### Picking one of the films with (100) faces that contain oxygen by its ionisation energy

Goal: an ionisation energy of 6.6 eV, within 0.1 eV, among 13 films with (100) faces that contain oxygen. Method: LDA in Quantum ESPRESSO, applied to one candidate after another. Earlier calculations give the mean nearest-neighbour distance of each candidate. The table lists these values.

| candidate | crystal structure | film | mean nearest-neighbour distance (Å) |
|---|---|---|---|
| Ga2O3(100) | C2/m | 17.7 Å | 1.8512 |
| Zr2Hf3O10(100) | – | 9 Å, Zr at the surface | 2.0472 |
| AlGa3O6(100) | – | 12 Å, Al at the surface | 1.8407 |
| SiGeO4(100) | Pmn2_1 | 5.5 Å | 1.7001 |
| HfTiO4(100) | P-42_1m | 9.3 Å | 1.8719 |
| Ga3InO6(100) | – | 12 Å, In at the surface | 1.8629 |
| Li2HfO3(100) | C2/m | 4.7 Å | 2.0656 |
| Sr2MgWO6(100) | I4/m | 11.0 Å | 1.9871 |
| AlGaO3(100) | C2/m | 11.5 Å | 1.8293 |
| ZnO(100) | P4_2/mnm | 5.6 Å | 1.8430 |
| HfO2(100) | – | 9 Å, Hf at the surface | 2.0399 |
| SrTiO3(100) | I4/mcm | 10.9 Å | 1.9704 |
| Sr2HfTiO6(100) | I4/m | 11.1 Å | 2.0264 |

Earlier results for films with (100) faces that contain oxygen show a trend. Those with a larger mean nearest-neighbour distance mostly have a lower ionisation energy. We use this to guide the choice.

We calculate Li2HfO3(100) first. Its ionisation energy is 6.1 eV.

We are below the target. We pick a crystal with a smaller mean nearest-neighbour distance. That is Sr2MgWO6(100), with 1.9871 Å, and it gives 5.8 eV.

The rule of thumb does not hold for Sr2MgWO6(100). Its result moved away from the target. Clearly, the mean nearest-neighbour distance is not the only factor. We are below the target. We pick a crystal with a smaller mean nearest-neighbour distance. That is HfTiO4(100), with 1.8719 Å, and it gives 7.9 eV.

The linear estimate from the last two results is a mean nearest-neighbour distance of about 1.9432 Å. Among the remaining candidates, SrTiO3(100) is nearest, with 1.9704 Å. The result is 6.6 eV.

This crystal is the one sought. The search took four runs.